Which strain along [010] under uniaxial stress puts the maximum zone-centre phonon frequency without LO shift of Al3SbAs2 (Imm2) at 318.6 cm⁻¹, allowing 0.5 cm⁻¹ either way? Runs with MACE-MPA-0 in MACE 0.3.16 provide the answer. The calculations could be run only at -1, 0, +1 and +2 %.

The search begins at 0 %, which gives 324.9 cm⁻¹.

So far the value is too high. To learn which way to move, we also run at -1 %. That gives 327.9 cm⁻¹.

A straight line through the last two runs reaches the target at about +2.1 %. The nearest available setting is +2 %, which gives 318.3 cm⁻¹.

This meets the target closely enough, and the search ends.